The aim was to find the share of S replaced by Te at which the effective hole mass of Li2S (antifluorite) reached 0.650 mₑ, within 0.020 mₑ. This was done with LDA calculations in SIESTA 5.4.2. Relaxation of the crystal structures had been carried out beforehand with PBEsol. Only the settings 0, 25, 75 and 100 % were available for the runs.

A first run was made at 25 % and gave 0.607 mₑ.

The value lay below the target, but one run did not indicate the direction of change. A second run at 100 % gave 0.457 mₑ.

A linear estimate from the last two runs put the target at about 3 %, so the next run was made at the nearest available setting, 0 %. It gave 0.699 mₑ.

Although the target of 0.650 mₑ fell between the results for the neighbouring settings 0 % and 25 %, both missed it by more than the tolerance. The best of them was 25 %, which gave 0.607 mₑ. A linear estimate put the target at about 13 %.